### Matching a desired effective electron mass within a set of crystals of three elements

The task is to find, among 11 crystals of three elements, a crystal whose effective electron mass is 0.245 mₑ, allowing a deviation of 0.020 mₑ. We calculate the candidates one after another with vdW-DF-cx in SIESTA. The table below lists the band gap of each candidate, as known from earlier calculations.

| candidate | structure | band gap (eV) |
|---|---|---|
| ZrNCl | R-3m | 1.65 |
| Ca2SiO4 | I4/mmm | 4.41 |
| Ge2SeS | P2_1/m | 0.87 |
| Ca2Zn5O7 | R3m | 1.19 |
| ZnGeO2 | Cmc2_1 | 1.20 |
| Ag3SI | R3 | 0.65 |
| Mo2SeS3 | P3m1 | 0.74 |
| MgGeO2 | Cmc2_1 | 1.69 |
| LaCuO2 | R-3m | 2.56 |
| SiGeO4 | Cmmm | 2.46 |
| ScSbO3 | R3m | 2.80 |

Among crystals of three elements, a larger band gap has mostly gone together with a larger effective electron mass in earlier results. This helps us decide which candidate to try next.

We begin with Ag3SI. Its effective electron mass comes out as 0.179 mₑ. We are below the target, so we look for a larger band gap. The choice falls on Ge2SeS, with 0.87 eV, which gives 0.236 mₑ. This completes the search: Ge2SeS reaches 0.236 mₑ, which meets the target. It took two runs in all.